## Screening crystals that contain sulfur for a target minimum direct gap

This page tracks a search through 10 crystals that contain sulfur for a minimum direct gap of 2.8 eV within 0.1 eV, with each candidate calculated separately in FLEUR at the revPBE level. Before these calculations, all structures were relaxed with PBE.

The mean atomic mass is already known for every candidate and is listed below.

| candidate | structure | mean atomic mass (u) |
|---|---|---|
| K2S | antifluorite | 37 |
| Al2S3 | R-3c | 30 |
| CdS | zinc blende | 72 |
| ZnS | zinc blende | 49 |
| CdS | wurtzite | 72 |
| CdPbS2 | P3m1 | 96 |
| MgZn3Se2S2 | P3m1 | 55 |
| Zn2CdHgS4 | P3m1 | 72 |
| Pb6SeS5 | P-3m1 | 124 |
| LaTlSeS | R3m | 114 |

Among crystals that contain sulfur, a higher mean atomic mass has mostly gone together with a smaller minimum direct gap in earlier results. We use this to choose the next candidate.

1. The search begins with Zn2CdHgS4, at 0.8 eV.
2. Below target. The next choice is Al2S3, with a lower mean atomic mass of 30 u. Its result is 2.8 eV.

This is the crystal we were looking for, so the search ends here, after two runs.